The question is at which share of Zn replaced by Cd the band gap of LiZnAs (half-Heusler) reaches 1.55 eV, to within 0.04 eV. We answer it by calculation with r2SCANh in VASP. The geometry of each crystal comes from an earlier relaxation with PBEsol. We should keep in mind that runs can only be made at the following settings: 0, 25, 50, 75 and 100 %.

At 50 %, the starting point, the result is 1.30 eV. The value is below the target. With a single point the direction is not yet known, so a second run follows at 75 %. It gives 1.15 eV. If we draw a straight line through the last two points, it meets the target near 8 %. We take 0 %, the closest setting we have, and obtain 1.82 eV. The straight line through the two most recent results crosses the target close to 30 %. So we run at 25 %, the nearest setting, and get 1.56 eV. This is within the tolerance, and the search is complete after four runs.